Finding which of the 12 crystals that contain lead has an effective electron mass of 0.22 mₑ, within 0.01 mₑ, meant calculating the candidates one after the other, which I did with GLLB-SC in GPAW 26.7.0. The crystal structures themselves had been relaxed beforehand with PBE.

Earlier calculations give the band gap for every candidate, and I have collected these in the following table.

| candidate | band gap (eV) |
|---|---|
| Si9Pb (I-4) | 0.888 |
| Zn3Pb3TeSe3S2 (P31m) | 1.863 |
| SiGe2PbSe5 (Cm) | 0.468 |
| PbClF (P4/nmm) | 6.011 |
| HgPbS2 (R3m) | 1.386 |
| CdPbSe2 (R3m) | 2.069 |
| ZnPb2Se2S (Cm) | 2.138 |
| SiGePbN4 (Pm) | 1.389 |
| Ca3PbF8 (Cmmm) | 8.163 |
| MgSnPb4Se4S2 (P2/m) | 0.461 |
| GePbI4 (C2/m) | 2.189 |
| SnPbO3 (cubic perovskite) | 3.182 |

For crystals that contain lead, earlier results show the band gap and effective electron mass mostly rise together: where the band gap is larger, the effective electron mass is mostly larger as well. That guided the choice. The first candidate was Ca3PbF8, with an effective electron mass of 1.27 mₑ. Being too high, the result pointed to a crystal with a smaller band gap. That was MgSnPb4Se4S2, at 0.461 eV, with a result of 0.22 mₑ. That matches 0.22 mₑ, so this crystal is the one the search was after.